Searching crystals that contain germanium for a target formation energy

Among 15 crystals that contain germanium, the one with a formation energy of -0.599 eV/atom, within 0.080 eV/atom, is sought. The formation energy is calculated for one candidate at a time, with PBEsol in VASP.

The table below gives the known mean atomic mass of every candidate.

| candidate | structure | mean atomic mass (u) |
|---|---|---|
| Ge7C3 | Imm2 | 54.4 |
| NiGe | P2_13 | 65.7 |
| In2CdGeO6 | P-6m2 | 51.1 |
| Mo3Ge | Pm-3n | 90.1 |
| HfGeO4 | P2_12_12 | 52.5 |
| Si4Ge6SnPb | Pmm2 | 72.8 |
| Ti2Si3Ge | C2 | 42.1 |
| ZnGeAsP | P3m1 | 61.0 |
| Au2GeCO | Amm2 | 98.9 |
| CoNi7Si4Ge4 | Pm | 54.5 |
| ZnCdGe4O10 | Amm2 | 39.3 |
| MgCdGe2P4 | I-4 | 50.7 |
| PdPtSiGe | Pmc2_1 | 100.6 |
| SiGeSn2Se8 | Cmm2 | 80.8 |
| Ge5Sn3Sb4 | P2 | 100.5 |

Earlier results for crystals that contain germanium show that those with a higher mean atomic mass mostly have a higher formation energy. This is used to guide the choice. The first choice is SiGeSn2Se8, with a result of -0.076 eV/atom. The value is too high. The next candidate, NiGe, has a lower mean atomic mass (65.7 u). For it, -0.238 eV/atom is obtained. Too high a value is found. Next comes CoNi7Si4Ge4, whose mean atomic mass is lower, at 54.5 u. The result is -0.478 eV/atom. A linear estimate points to a mean atomic mass of about 48.9 u. Among the remaining crystals, MgCdGe2P4 is closest (50.7 u). For it, -0.195 eV/atom is found. The rule of thumb fails for MgCdGe2P4. Its result lies further from the target. The mean atomic mass alone is not enough. The search proceeds. Since that is too high, we pick a crystal with a lower mean atomic mass, namely ZnCdGe4O10 at 39.3 u. It gives -1.563 eV/atom. This is too low. So a crystal with a higher mean atomic mass is taken next: Ti2Si3Ge, with 42.1 u. It gives -0.615 eV/atom. This crystal is accordingly the one looked for, and no further crystals are examined.